At which share of Ta replaced by Cr does the maximum gap near the Fermi level of Ta2O5 (Pmmn) reach 2.30 eV, to within 0.01 eV? Calculations with HSE06 in the unnamed plane-wave code can answer that. The search is confined to 0, 6.25, 12.5 and 25 %, as these are the only settings at which runs can be made.

The first run, at 0 %, gives 3.90 eV. With the first run at a limit of the range and its value too high, the remaining candidates all lie on one side. Trying 12.5 % next gives 2.30 eV. That meets the target within the tolerance, so no further runs are needed.